Goal: a lattice parameter c of 5.99 Å for ZnO (wurtzite), within 0.03 Å, by adjusting the share of Zn replaced by Te. All runs use MACE-MPA-0 in MACE 0.3.16. Only the following settings can be used for a run: 0, 5.56, 12.5 and 25 %.

At 5.56 %, the first calculation yields 5.44 Å.

The value is below the target. With a single run I cannot tell which direction raises it, so I try 0 % next and get 5.32 Å.

The straight line through the last two results crosses the target at about 31.0 %. At the nearest setting, 25 %, I get 5.98 Å.

This result is close enough to the target of 5.99 Å, and I end the search after three runs.